# Search for the biaxial strain in the (0001) plane that gives K2GeF6 (P-3m1) a target minimum direct gap

The question is at which biaxial strain in the (0001) plane the minimum direct gap of K2GeF6 (P-3m1) reaches 6.11 eV, within 0.01 eV. Calculations with PBEsol in VASP answer it. Runs are possible only at the following settings: -1.2, 0, +1.2 and +2.4 %.

Run 1: 0 %. Result: 6.05 eV. The value is too low. A single run cannot show the direction. So a second run is made at +1.2 %, giving 5.99 eV.

The last two results define a straight line. It meets the target near -1.2 %. The next run is at -1.2 %, the nearest available setting, and gives 6.10 eV. The condition is fulfilled. No further runs are needed.